Which biaxial strain in the (0001) plane gives AlBN2 (R3m) a mean nearest-neighbour distance of 1.655 Å within 0.001 Å? Runs with SevenNet-l3i5 in SevenNet 0.13.0 answer this. Of all settings, only -2, -1, 0, +1 and +2 % can be used for runs.

First run at 0 % gives 1.659 Å.

-2 % comes next, because the value is too high and stretching a crystal usually moves its atoms apart. It yields 1.649 Å.

A straight line through the last two runs reaches the target at about -0.8 %. The nearest available setting, -1 %, gives 1.655 Å.

That matches 1.655 Å within tolerance, and the search stops here, after three runs.